Question: at which biaxial strain in the (001) plane does the density of WMo (Cmmm) reach 14.2 g/cm³, within 0.1 g/cm³? We answer this with PBE calculations in Quantum ESPRESSO. The list of possible settings is fixed: -2, -1, 0, +1 and +2 %. Runs at other settings are not possible.

Starting point: 0 %. This gives 14.5 g/cm³. The last result is too high. The relevant physics is that stretching a crystal usually lowers its density. +1 % lies on the side this suggests. Its result is 14.4 g/cm³. A straight line through the last two points hits the target near +3.0 %. Running at +2 %, the closest setting, gives 14.2 g/cm³. That is within the tolerance of the target. The search ends here.